**Screening of crystals that contain magnesium for a specified Young's modulus**

To find which of 14 crystals that contain magnesium reaches a Young's modulus of 219 GPa to within 7 GPa, candidates were calculated in turn using r2SCAN as implemented in the unnamed plane-wave code.

Values of the mean nearest-neighbour distance from earlier calculations are available for all candidates and are given in the table.

```
candidate            mean nearest-neighbour distance (Å)
MgGa2Te2Se2 (C2)                                   2.513
Ca2Mg4Te3S3 (C2/m)                                 2.695
MgBe3O4 (P3m1)                                     1.653
MgAg2 (cubic Laves)                                2.892
MgZnGe2O6 (R3)                                     1.895
Mg3TeS2 (P3m1)                                     2.502
MgIn2O4 (spinel)                                   2.074
MgZnS2 (P3m1)                                      2.365
MgGaInO4 (R3m)                                     1.983
La4Mg3Zn (Im-3m)                                   3.392
Mg2GeO4 (P-3m1)                                    1.848
Mg2Cd2TeSe3 (P3m1)                                 2.627
MgCd3O4 (P3m1)                                     2.106
NaMgF3 (Cmcm)                                      2.043
```

Among crystals that contain magnesium, a larger mean nearest-neighbour distance has in earlier results mostly gone with a lower Young's modulus, which served as a guide in choosing the next candidate.

The initial candidate, MgAg2, has a calculated Young's modulus of 72 GPa. The result lies below the target, and the search moves to a smaller mean nearest-neighbour distance. For Mg2GeO4 (1.848 Å) the calculation yields 172 GPa. Too low a value calls for a smaller mean nearest-neighbour distance, so MgBe3O4, with 1.653 Å, follows and gives 220 GPa. This crystal is therefore the one that was sought, and the search ended there.